One at a time, candidates from 10 films that contain gallium are calculated with rev-vdW-DF2 in CP2K 2026.2, until one shows an ionisation energy of 6.1 eV within 0.1 eV. Before these calculations, the structures were relaxed with a different method, PBE.

The following values of band gap come from earlier calculations on the candidates.

| candidate | crystal structure | film | band gap (eV) |
|---|---|---|---|
| CaGa2As2(11-20) | R-3m | 8.1 Å | 0.16 |
| GaCuSe2(110) | I-42d | 8.0 Å | 0.97 |
| Al2Ga2Sb3As(11-20) | R3m | 10.8 Å | 0.62 |
| Ga4InAs2P3(11-20) | R3m | 4.0 Å | 1.72 |
| Al2GaSbAs2(11-20) | P3m1 | 6.3 Å | 0.25 |
| GaSb(110) | zinc blende | 13.2 Å | 0.33 |
| Ga2InN3(010) | Imm2 | 15.0 Å | 0.70 |
| GaP(10-10) | wurtzite | 10.1 Å | 1.41 |
| Ga5AsP4(010) | Cm | 3.9 Å | 1.81 |
| AgGaS2(110) | I-42d | 6.1 Å | 1.82 |

In earlier results for films that contain gallium, band gap and ionisation energy have mostly risen together, a larger band gap going with a higher ionisation energy. This helps decide which candidate to try.

The first candidate is GaCuSe2(110), with an ionisation energy of 5.2 eV. That is too low, so a crystal with a larger band gap comes next: AgGaS2(110), whose band gap is 1.82 eV. It gives 6.2 eV. This crystal is the one that was looked for, so the search ends after two runs.